Selecting, from crystals of the CdI2 type that contain carbon, a crystal of given density

Which of 9 crystals of the CdI2 type that contain carbon has a density of 16.5 g/cm³, within a tolerance of 0.4 g/cm³? To answer this, the density of individual candidates is calculated in turn with r2SCAN in the unnamed plane-wave code.

The table below gives the mean atomic mass of the candidates, known before the search begins.

| candidate | mean atomic mass (u) |
|---|---|
| Hf2C | 123.0 |
| Zr2C | 64.8 |
| V2C | 38.0 |
| W2C | 126.6 |
| Nb2C | 65.9 |
| Sc2C | 34.0 |
| Ta2C | 124.6 |
| Mo2C | 68.0 |
| Ti2C | 35.9 |

The choice of candidates draws on earlier results for crystals of the CdI2 type that contain carbon, which indicate that a higher mean atomic mass mostly goes together with a higher density.

Starting with Ta2C, the calculated density is 15.0 g/cm³. The result is below the target, which points to a crystal with a higher mean atomic mass. For W2C, with a mean atomic mass of 126.6 u, the value obtained is 16.8 g/cm³. As this value is within the tolerance of the target, the search is concluded, and this crystal is the one sought.